# Setting the lattice parameter b of Ni2Pd (Immm) through the share of Ni replaced by Pt

Using PBEsol in VASP 6.6.1, I looked for the share of Ni replaced by Pt that brings the lattice parameter b of Ni2Pd (Immm) to 3.568 Å, to within 0.003 Å. I should say that runs are possible at 0, 5.56, 10 and 25 % and at nothing in between.

The first run was at 10 %, with a result of 3.574 Å. That is too high, and from one run alone it isn't clear which way to go, so the second run was at 0 %. It gave 3.518 Å. The target is between what 0 % and 10 % gave, so I chose 5.56 % in between. That gave 3.557 Å. 5.56 % and 10 % are neighbouring settings, and the target of 3.568 Å lies between their results, but neither comes within the tolerance. The closer of the two is 10 %, at 3.574 Å. A straight line between the two results would reach 3.568 Å at about 8.4 %.